At which biaxial strain in its plane does the ionisation energy of Sb2S3 (single layer) come to 5.619 eV, within 0.004 eV? We answer this with optB88-vdW calculations in CP2K. The geometries come from an earlier relaxation with PBEsol. The workflow supports runs at -1.5, -0.75, 0, +0.75 and +1.5 % and at no other settings.

To begin with, we calculate at 0 % and get 5.630 eV. Too high so far. Since one run gives no direction, we add a run at -0.75 % and get 5.609 eV. This one does not resolve. The target, 5.619 eV, falls between the results for the neighbouring settings -0.75 % and 0 %, and both are outside the tolerance. -0.75 % is the closer of the two, giving 5.609 eV. A straight-line estimate places the target at about -0.39 %.